## The minimum direct gap of crystals that contain zinc: picking a crystal that meets a target

Here is a search problem. Which of these 13 crystals that contain zinc has a minimum direct gap of 2.800 eV to within 0.200 eV? We answer it with Quantum ESPRESSO 7.5 at the rSCAN level, one candidate after another. Keep in mind that the geometries come from an earlier relaxation with PBEsol.

The table below gives the mean atomic mass of each candidate, which is known beforehand.

\begin{tabular}{lrr}
\hline
candidate & structure & mean atomic mass (u) \\
\hline
MgZn2CdS4 & Pm & 49.46 \\
MgZn2CdO4 & Pm & 41.43 \\
MgZnO2 & P-4m2 & 30.42 \\
MgZnO2 & R-3m & 30.42 \\
RbZnF3 & cubic perovskite & 41.57 \\
ZnCdO2 & P3m1 & 52.45 \\
Zn3P2 & P4\_2/nmc & 51.62 \\
Rb2CaZnF6 & P4/mmm & 39.04 \\
KZnF3 & cubic perovskite & 32.29 \\
Rb2BaZnF6 & P4/mmm & 48.76 \\
ZnS & zinc blende & 48.72 \\
ZnCdF4 & Cmmm & 42.30 \\
ZnS & wurtzite & 48.72 \\
\hline
\end{tabular}

Earlier results for crystals that contain zinc show that those with a higher mean atomic mass mostly have a smaller minimum direct gap. We use this to guide the choice.

1. Starting with RbZnF3, we get 6.173 eV.
2. Since the result exceeds the target, the next candidate has a higher mean atomic mass. This is ZnCdO2 (52.45 u), which gives 0.200 eV.
3. Being below the target, the result points to a lower mean atomic mass. For ZnCdF4 (mean atomic mass 42.30 u), the calculation gave 3.772 eV.
4. That's above the target. Next is ZnS (zinc blende), whose mean atomic mass is higher at 48.72 u, and it gives 2.707 eV.

The result is close enough, so the search can stop here with this crystal.